Finding the biaxial strain in the (001) plane at which VWN2 (Pmn2_1) reaches a target mean nearest-neighbour distance

I search for the biaxial strain in the (001) plane that brings the mean nearest-neighbour distance of VWN2 (Pmn2_1) to 1.949 Å ± 0.001 Å, calculating with PBEsol in VASP 6.6.1. Available settings: 0, +1.5, +3 and +4.5 %. Calculations at other settings are not possible.

At 0 %, the result is 1.930 Å. My current result is too low, and stretching a crystal usually moves its atoms apart. I therefore chose +3 % and obtained 1.938 Å. That moved toward the target without reaching it. The next run is further on, at +4.5 %, and gives 1.948 Å. This result lies within the tolerance of the target, and I stop after three runs.